The question addressed is which of 13 crystals of four elements has an effective electron mass of 2.121 mₑ, within 0.050 mₑ. The effective electron mass is calculated one candidate at a time with LDA in GPAW. Values of band gap from earlier calculations are given below for each candidate.

| candidate | structure | band gap (eV) |
|---|---|---|
| Ge4SN4O | Cm | 2.68 |
| Mg4Te2SeS | Pm | 1.80 |
| Mg8Te2Se3S3 | P3m1 | 1.32 |
| Sc2TaNbO8 | P-1 | 3.83 |
| Sc2AlIn3N6 | C2/m | 2.19 |
| TaNbH2O6 | R32 | 2.09 |
| Ti2SnPb3O9 | Cm | 2.14 |
| AlGaIn2S6 | P-6m2 | 0.33 |
| Zn8Te2Se3S3 | P3m1 | 0.31 |
| SrCa3Zn2N4 | Amm2 | 0.66 |
| Zn4TeSe2S | Pmm2 | 0.98 |
| SrAlGeH | P3m1 | 0.46 |
| Zn2Cd2SeS3 | Pmm2 | 1.01 |

Earlier results for crystals of four elements show that those with a larger band gap mostly have a larger effective electron mass. This trend is used to guide the choice of candidates.

A first calculation was made for Mg4Te2SeS, giving 0.199 mₑ. Since the result was too low, Sc2TaNbO8 was chosen next for its larger band gap of 3.83 eV. A value of 2.091 mₑ was obtained. The result matches the target, 2.121 mₑ, and this crystal is accepted. The search is completed after two runs.